# Locating a given minimum direct gap among crystals of space group C2

The aim is to identify, among 11 crystals of space group C2, a crystal whose minimum direct gap is 1.63 eV to within 0.10 eV. Candidates are calculated one after another with PBE using VASP. Values of mean nearest-neighbour distance from earlier calculations are available for all candidates and are shown here.

| candidate | mean nearest-neighbour distance (Å) |
|---|---|
| Si2SnSe6 | 2.341 |
| Zr6HfGeO16 | 1.999 |
| Ti2SnO6 | 1.836 |
| Si2SnS6 | 2.179 |
| Ca2WMoO8 | 1.912 |
| BaNaAgSnSe4 | 2.739 |
| Si2TeO3 | 1.781 |
| K6TaNbSe16 | 2.654 |
| Al2B3As5 | 2.181 |
| Si2SnO6 | 1.669 |
| TiWBi2O8 | 1.948 |

In earlier results for crystals of space group C2, the minimum direct gap was mostly smaller when the mean nearest-neighbour distance was larger. This tendency is used to select among the candidates.

Calculated first, Ca2WMoO8 has a minimum direct gap of 3.29 eV.

As the result exceeds the target, the next candidate should have a larger mean nearest-neighbour distance. Si2SnSe6, with 2.341 Å, yields 0.91 eV.

A linear estimate from the last two results places the target near a mean nearest-neighbour distance of 2.211 Å. The closest remaining candidate is Al2B3As5, at 2.181 Å, which yields 1.62 eV.

This value lies within the tolerance, which identifies the crystal sought. The search stops after three runs.